Biaxial strain in its plane as a handle on the film height of Bi2Te3 (single layer)

Here's a search for the biaxial strain in its plane at which Bi2Te3 (single layer) has a film height of 7.471 Å (tolerance 0.010 Å). All runs are PBE+D3, done in Quantum ESPRESSO. We can only run at -1, 0, +1 and +2 %, which means the closest match among those is the best we can report.

The first run, at 0 %, gives 7.544 Å.

That's too high, and from one run there's no telling which way to go, so the second run is at +2 %. It gives 7.387 Å.

Drawing a straight line through the last two results puts the target at roughly +0.9 %. The closest available setting, +1 %, gives 7.467 Å.

This one is inside the tolerance, which ends the search.